Our goal here: a lattice parameter a of 5.134 Å for ScGaO3 (R32), within 0.005 Å, by choosing the right share of Ga replaced by Al. All runs are done with PBEsol in Quantum ESPRESSO 7.5. Calculations are limited to this set: 0, 25, 50, 75 and 100 %.

Starting at 75 %, we obtain 5.083 Å.

Since the value is too low and one run gives no direction, we try 50 % next, which gives 5.103 Å.

From the last two runs, a linear estimate puts the target at roughly 11 %. We run at 0 %, as close as we can get, and obtain 5.147 Å.

The linear estimate from the last two runs is about 15 %. At 25 %, the nearest available setting, we get 5.124 Å.

Between 0 % and 25 % there is no further setting to try, and neither of them lands within the tolerance of the target. Of the two, 25 % comes closest with 5.124 Å. If we draw a straight line between the results, 5.134 Å is reached at about 14 %.